**Biaxial strain in the (11-20) plane as a control on the density of Al2GaAs3 (P3m1)**

Calculations with PBEsol in GPAW are used to determine the biaxial strain in the (11-20) plane at which Al2GaAs3 (P3m1) has a density of 4.05 g/cm³, to within 0.01 g/cm³. No settings other than 0, +0.8, +1.6 and +2.4 % were considered in the runs.

A first calculation at +1.6 % gives a value of 4.10 g/cm³.

The current value is too high, and the physics offers a clear guide here: stretching a crystal usually lowers its density. Following this, the search turns to +2.4 %, where the value is 4.05 g/cm³. This meets the target of 4.05 g/cm³ within the tolerance, which concludes the search after two runs.